To find out at which biaxial strain in the (0001) plane the volume per atom of W2Mo5N7 (P-6m2) equals 10.451 Å³ to within 0.020 Å³, a series of r2SCAN calculations was run in VASP. Only the settings 0, +1, +2 and +3 % were available for the runs.

A first run was made at +3 % and gave 10.601 Å³. It is known that stretching a crystal usually gives it more volume. As the current value was too high, this pointed towards +2 %, and that run returned 10.460 Å³. That is within the tolerance, so this run concluded the search.